# Biaxial strain in the (0001) plane and the density of Sc3GaIn3N7 (R3m): locating a target value

We want the density of Sc3GaIn3N7 (R3m) to be 6.512 g/cm³, within 0.010 g/cm³. The question is which biaxial strain in the (0001) plane gives this. Calculations with PET-OMAD-S in UPET answer it. The runs can be done at 0, +0.75, +1.5 and +2.25 %. No other settings are possible.

The first run is at 0 %. It gives 6.667 g/cm³. The value so far is too high. We know that stretching a crystal usually lowers its density. So the next setting is +0.75 %, on the side this points to. It gives 6.593 g/cm³. By a linear estimate, the target is reached at about +1.57 %. We take +1.5 %, the nearest setting. The run gives 6.519 g/cm³. This is within the tolerance, so the search ends.